Which of the crystals that contain phosphorus has the required mean nearest-neighbour distance

Among 13 crystals that contain phosphorus, we seek one whose mean nearest-neighbour distance is 2.04 Å, to within 0.03 Å. Each candidate is calculated in turn with rVV10, using VASP.

The table below gives the mean atomic mass of every candidate, which is known beforehand.

| candidate | structure | mean atomic mass (u) |
|---|---|---|
| Al2PN | P3m1 | 24.7 |
| InAgPCl | P-6m2 | 72.3 |
| VCrP2 | Imm2 | 41.2 |
| Al2InP3 | P3m1 | 43.6 |
| TaReMoP3 | Amm2 | 92.7 |
| SrPbPI | Pmm2 | 113.2 |
| Mg3Sb2As2P2 | P-42m | 58.7 |
| PTeS2 | P1 | 55.7 |
| PH2SeC8F3 | P-1 | 17.7 |
| Mg3Sb2P4 | P-43m | 48.9 |
| SnPBr | P3m1 | 76.5 |
| Au2Bi2PNCl2 | R3m | 116.0 |
| AlP | wurtzite | 29.0 |

Earlier results for crystals that contain phosphorus show that those with a higher mean atomic mass mostly have a larger mean nearest-neighbour distance as well. This guides the choice of the next candidate.

We begin with PTeS2, for which the calculation gives 2.24 Å.

The value lies above the target, which points to a crystal with a lower mean atomic mass. For VCrP2, with 41.2 u, the result is 2.37 Å.

For VCrP2, the value moved away from the target rather than toward it. The mean atomic mass is therefore not the only factor, and the search goes on. Since the value is too high, the next candidate should have a lower mean atomic mass. We choose PH2SeC8F3 (17.7 u), which gives 1.37 Å.

A linear estimate from the last two results places the target near a mean atomic mass of 33.4 u. The closest remaining candidate is AlP, with 29.0 u. It yields 2.39 Å.

From a linear estimate based on the last two results, the target should lie at a mean atomic mass of about 25.1 u. The nearest candidate left is Al2PN (24.7 u), which gives 2.04 Å.

The result matches the target of 2.04 Å within the tolerance, so this is the crystal we were looking for.